To find which of 15 crystals that contain lutetium has a band gap of 5.53 eV within 0.20 eV, we run HSEsol calculations in VASP 6.6.1, one candidate at a time. The crystal structures had been relaxed beforehand with PBE. Below we list the mean atomic mass, which is already available for all candidates.

| candidate | mean atomic mass (u) |
|---|---|
| LuInSi2O7 (C2) | 41.63 |
| LuScAl2O6 (P3m1) | 36.99 |
| LuScB2O6 (R-3) | 33.75 |
| Lu2ScAlO6 (P-6m2) | 51.79 |
| LuY2ScO6 (R3) | 49.37 |
| La3LuO6 (Cm) | 68.77 |
| LaLu2ScO6 (P3m1) | 62.98 |
| LuYSi2O7 (C2) | 39.28 |
| LuScSi2O7 (C2) | 35.28 |
| LaLuAl2O6 (I-42m) | 46.38 |
| LuScBi2O6 (P3m1) | 73.39 |
| LuTaPb2O6 (R3) | 86.63 |
| La2LuScO6 (P3m1) | 59.37 |
| LaLuO3 (I4/mcm) | 72.38 |
| Ba2LuNbO6 (Fm-3m) | 63.85 |

For crystals that contain lutetium, a higher mean atomic mass has mostly gone along with a smaller band gap in earlier results. That trend guides which candidate to try.

Our first calculation, for LuScAl2O6, yields 4.42 eV. Too low, so a lower mean atomic mass is called for. The next choice is LuScB2O6, at 33.75 u, and it yields 6.49 eV. The last two results, joined by a straight line, suggest a mean atomic mass of about 35.25 u. The closest remaining match is LuScSi2O7, with 35.28 u, giving 6.48 eV. Taken together, the results and the rule behind the search suggest that the wanted crystal has a mean atomic mass somewhere between 35.28 u and 36.99 u. Among the candidates not yet tried, there is none in that range, and so the search closes without a match. Of everything computed, LuScSi2O7's 6.48 eV came nearest.